**Finding the biaxial strain in its plane that gives NbS2 (single layer) a chosen density of states near the Fermi level**

The aim is to find the biaxial strain in its plane at which the density of states near the Fermi level of NbS2 (single layer) reaches 0.91 states/eV per atom, within 0.01 states/eV per atom. Calculations with PBEsol in FLEUR answer this. The search is restricted to 0, +1.5, +3 and +6 %, since runs are possible at these settings alone.

The search begins at +6 %, which gives 1.02 states/eV per atom. The first run was made at an extreme setting. Its result was too high. This left only the settings on one side as candidates. The next choice was +3 %, which gave 0.93 states/eV per atom. The result moved toward the target without reaching it. A run further along, at 0 %, gives 0.84 states/eV per atom. The target lies between the results at 0 % and +3 %. The next run is therefore at +1.5 %, between the two. It gives 0.88 states/eV per atom. The settings +1.5 % and +3 % are adjacent in the available range. The target, 0.91 states/eV per atom, falls between their results. Neither result is within the tolerance, so no setting meets the target. The nearest result comes from +3 % and is 0.93 states/eV per atom. Linear interpolation between the two places the target at about +2.4 %.